Search for a specific c-axis lattice thermal conductivity at 300 K among crystals that contain arsenic

To find a c-axis lattice thermal conductivity at 300 K of 34.32 W/(m K), within 3.00 W/(m K), among 14 crystals that contain arsenic, I ran PET-OMat-S calculations in UPET for one candidate after another. The transverse speed of sound of each candidate is known from earlier calculations and is listed below.

```
candidate    structure  transverse speed of sound (km/s)
AlGaBAs3          P3m1                             3.179
AlGa2SbAs2       I-4m2                             2.681
Al3As2P          I-4m2                             3.615
Al4CdAs4Se         R3m                             2.886
Al3AsP2          P-4m2                             3.982
In7As6P            R3m                             2.256
Al7Sb2As2P3        R3m                             3.290
AlGaInAs3         P3m1                             2.598
B2SbAs           P-4m2                             4.074
AlBAsN             R3m                             4.830
In5SbAs3P          R3m                             2.123
Al2InAsP2         P3m1                             3.234
BAsO4              I-4                             3.550
AlGa2As2P        I-4m2                             3.120
```

Earlier results for crystals that contain arsenic show that those with a higher transverse speed of sound mostly also have a higher c-axis lattice thermal conductivity at 300 K, and this is used to guide the choice of candidates.

1. For the first candidate, In5SbAs3P, the c-axis lattice thermal conductivity at 300 K comes out as 5.58 W/(m K).
2. That is too low, so the next candidate should have a higher transverse speed of sound: AlGa2SbAs2, at 2.681 km/s. It gave 15.69 W/(m K).
3. A linear estimate from the last two points places the target near a transverse speed of sound of 3.709 km/s. The closest remaining candidate is Al3As2P, at 3.615 km/s, which yielded 36.11 W/(m K).

That matches the target of 34.32 W/(m K), so this crystal is the one looked for.